## Search among crystals that contain cadmium for a target density

The aim of this search is a density of 3.799 g/cm³ within 0.100 g/cm³ among 11 crystals that contain cadmium. The density of each candidate was calculated individually with PET-MAD-S 1.6+D3(BJ) in UPET 0.3.1. Each candidate's mean atomic mass is known in advance, as shown in the table below.

| candidate | structure | mean atomic mass (u) |
|---|---|---|
| ZnCdCl4 | C2/m | 53.27 |
| CdI2 | P-3m1 | 122.07 |
| CdPtCl6 | R-3m | 65.02 |
| RbCdF3 | cubic perovskite | 50.97 |
| TiCdCl6 | C2 | 46.62 |
| Be3CdSeS3 | P3m1 | 39.32 |
| Mg2CdHgI8 | Pm | 114.73 |
| ZnCdO2 | Pmc2_1 | 52.45 |
| Mg3CdS4 | Cm | 39.20 |
| Cd5Se4S | I-4m2 | 91.00 |
| ZnCdTe2 | P-4m2 | 108.25 |

In earlier results for crystals that contain cadmium, the ones whose mean atomic mass is higher mostly have a density that is higher. This trend, which I apply only within crystals that contain cadmium, guided the choice.

The density of ZnCdO2, the first candidate, is 6.363 g/cm³. Because this is too high, I picked Mg3CdS4 next, with a lower mean atomic mass (39.20 u). The calculation yields 2.831 g/cm³. The last two results, joined by a straight line, point to a mean atomic mass of about 42.83 u. Among those left, Be3CdSeS3 is closest, at 39.32 u. It yields 3.781 g/cm³. That is within the tolerance of the target, and I stopped the search at this crystal.